**Finding the strain along [111] under uniaxial stress at which Rh (fcc) has the desired density**

This search concerns Rh (fcc): which strain along [111] under uniaxial stress brings its density to 12.34 g/cm³, within 0.01 g/cm³? Each run is a calculation with PET-MAD-S 1.6 in UPET. Only the settings -1.2, 0, +1.2 and +2.4 % are available for runs.

Starting at 0 %, the result is 12.43 g/cm³. It is known that stretching a crystal usually lowers its density. With the current value too high, this points to +2.4 % as the next setting, which gives 12.25 g/cm³. A straight line through the last two runs reaches the target at about +1.2 %. The nearest setting available is +1.2 %, which gives 12.34 g/cm³. This value meets the tolerance, and no further runs are needed.